## Finding the biaxial strain in the (0001) plane that gives Y2C (R-3m) the wanted basal-plane product of resistivity and mean free path

The goal is a basal-plane product of resistivity and mean free path of 14.78 ×10⁻¹⁶ Ω m² for Y2C (R-3m), with a tolerance of 0.04 ×10⁻¹⁶ Ω m², and the setting we vary is the biaxial strain in the (0001) plane. Each run is a PBEsol calculation in VASP 6.6.1. We can only run the calculation at a fixed set of settings, namely 0, +1.5, +3 and +4.5 %.

Our first setting is +3 %, and it gives 14.89 ×10⁻¹⁶ Ω m². The result is too high. To find out which direction helps, we make a second run at +4.5 %, which comes out at 15.43 ×10⁻¹⁶ Ω m². Wrong direction. So we switch to the other side and try +1.5 %, which gives 14.75 ×10⁻¹⁶ Ω m². This is close enough to the target of 14.78 ×10⁻¹⁶ Ω m², and we can stop. If we interpolate between the runs, exactly 14.78 ×10⁻¹⁶ Ω m² would come at about +1.82 %.